We now use VASP 6.6.1 and PBE to find out at what biaxial strain in the (010) plane the mean nearest-neighbour distance of Al3Ga3AsN5 (Cm) comes to 1.997 Å, allowing a tolerance of 0.001 Å. Runs are possible at -2, -1, 0, +1 and +2 %, and at no other settings in between or beyond these.

We begin at 0 %, which gives 1.986 Å. So far the value is too low. Since stretching a crystal usually moves its atoms apart, the next setting to try is +1 %, which gives 1.992 Å. A straight line through the last two runs reaches the target at about +1.8 %. The nearest setting available is +2 %, which gives 1.997 Å. The result is close enough to the target value of 1.997 Å, so no further runs are needed.